What pressure gives NbSbCl8 (C2/m) a mean nearest-neighbour distance of 2.420 Å, within 0.001 Å? vdW-DF-cx calculations in SIESTA 5.4.2 provide the answer. The choice is limited to 0, 0.5, 1 and 2 GPa, since runs are possible only there.

The first run, at 0 GPa, gives 2.432 Å. 1 GPa comes next and gives 2.426 Å. It was chosen because the value so far is too high and pressure usually brings the atoms closer together. A linear estimate from the last two runs puts the target near 2.00 GPa. The closest available setting is 2 GPa, which gives 2.420 Å. The result is within the tolerance, and no further run is needed.

The table below lists all runs in the order in which they were made.

| pressure (GPa) | mean nearest-neighbour distance (Å) |
|---|---|
| 0 | 2.432 |
| 1 | 2.426 |
| 2 | 2.420 |